## Finding the strain along [0001] under uniaxial stress that gives Zr4MoC5 (R-3m) a chosen volume per atom

This search uses PBEsol in VASP 6.6.1 to find the strain along [0001] under uniaxial stress at which Zr4MoC5 (R-3m) reaches a volume per atom of 12.24 Å³ within 0.01 Å³. The available settings are 0, +0.8, +1.6 and +2.4 %. Any answer therefore has to be one of these values.

To start, we try 0 %, which gives 12.14 Å³.
The result so far is too low. Since stretching a crystal usually gives it more volume, the next setting should lie on the side that corrects this, so we ran +0.8 %, which gave 12.19 Å³.
The last two runs define a straight line, and it meets the target at about +1.60 %. Since +1.6 % is the nearest setting we can use, we run there and find 12.24 Å³.
The result at +1.6 %, 12.24 Å³, is within the tolerance, so we stop here.